Which of 9 crystals of space group R3m has a maximum zone-centre phonon frequency without LO shift of 469.6 cm⁻¹, within 7.0 cm⁻¹? The maximum zone-centre phonon frequency without LO shift is calculated for one candidate at a time with r2SCAN in the unnamed code.

Below is the volume per atom for every candidate. These values were calculated earlier.

| candidate | volume per atom (Å³) |
|---|---|
| In4AsP3 | 26.4 |
| MgZnO2 | 11.8 |
| MgZnSe2 | 24.5 |
| Al4AsP3 | 21.1 |
| Si3Sn | 23.5 |
| ZnS | 19.6 |
| MgZnS2 | 21.1 |
| Si3Ge | 20.7 |
| HgS | 26.1 |

Earlier data on crystals of space group R3m link the volume per atom to the maximum zone-centre phonon frequency without LO shift. A larger volume per atom there mostly means a lower maximum zone-centre phonon frequency without LO shift. This directs the search. First candidate: In4AsP3, with a maximum zone-centre phonon frequency without LO shift of 330.5 cm⁻¹. The value falls short. Moving to a smaller volume per atom, the next candidate is Si3Ge (20.7 Å³). It gives 499.7 cm⁻¹. Above the target. The search turns to Al4AsP3, whose volume per atom is 21.1 Å³, a larger value. Its result is 465.2 cm⁻¹. This crystal is the match. The search took three runs.